Among 10 crystals that contain arsenic, one with a maximum zone-centre phonon frequency without LO shift of 400.4 cm⁻¹, within 8.0 cm⁻¹, is to be found. Candidates are calculated one at a time with PET-OMAD-S in UPET. The candidates and their volume per atom, taken from earlier calculations:

| candidate | structure | volume per atom (Å³) |
|---|---|---|
| MgSiAs2 | Pna2_1 | 23.478 |
| Ga2SbAs | R3m | 25.580 |
| AlIn2SbAs2 | I-4m2 | 28.242 |
| GaSb2AsP2 | I-4m2 | 25.553 |
| Ca4BiAs | I4mm | 29.184 |
| BiAs | R3m | 27.403 |
| AlIn3As4 | P-4m2 | 26.805 |
| Al2Ga2InAs5 | I-4m2 | 23.850 |
| InAsO4 | I4_1/a | 11.044 |
| Cu3AsSe4 | P-43m | 20.969 |

Among crystals that contain arsenic, a larger volume per atom has mostly gone with a lower maximum zone-centre phonon frequency without LO shift in earlier results. The choice is guided by this.

Al2Ga2InAs5 is calculated first. Its maximum zone-centre phonon frequency without LO shift comes out as 369.0 cm⁻¹. Too low. Next comes MgSiAs2, whose volume per atom is smaller (23.478 Å³). Result: 400.3 cm⁻¹. This crystal matches the target, so the search is stopped. Total: two runs.